Targeting a given mean nearest-neighbour distance within crystals of four elements

Among 14 crystals of four elements, a crystal with a mean nearest-neighbour distance of 2.4876 Å, within 0.0300 Å, was sought. The mean nearest-neighbour distance was calculated for one candidate at a time with SevenNet-0+D3(BJ) in SevenNet. Known values of the mean atomic mass for the candidates are as follows.

\begin{tabular}{lrr}
\hline
candidate & structure & mean atomic mass (u) \\
\hline
ScGa2Cu3O6 & C2/m & 39.3 \\
Hf2SiSnO8 & Pm & 52.6 \\
MgZnCdO3 & Cm & 41.7 \\
KYSO & Pmm2 & 44.0 \\
Cs4TaBiF12 & P-3m1 & 63.9 \\
Al2GaB3N6 & Cm & 20.0 \\
K8SiSn3O12 & Pm & 37.0 \\
Sr2ZrHfO6 & Fm-3m & 54.1 \\
CsNaH2O2 & Pm & 31.7 \\
MgSc2ZrO6 & P4/mmm & 30.1 \\
NaAsNF & R3m & 32.7 \\
AlGa3Sb2As2 & P3m1 & 78.7 \\
Zr2HfSiO8 & Pmm2 & 43.1 \\
Ba2HfTiO6 & Fm-3m & 59.7 \\
\hline
\end{tabular}

Among crystals of four elements, a higher mean atomic mass has mostly gone with a larger mean nearest-neighbour distance in earlier results, and the selection was made accordingly.

Starting with Hf2SiSnO8, the mean nearest-neighbour distance comes out as 1.9516 Å. This is below the target, so a crystal with a higher mean atomic mass was chosen next: AlGa3Sb2As2, whose mean atomic mass is 78.7 u. It gives 2.5017 Å. This crystal meets the criterion, and the search stops here.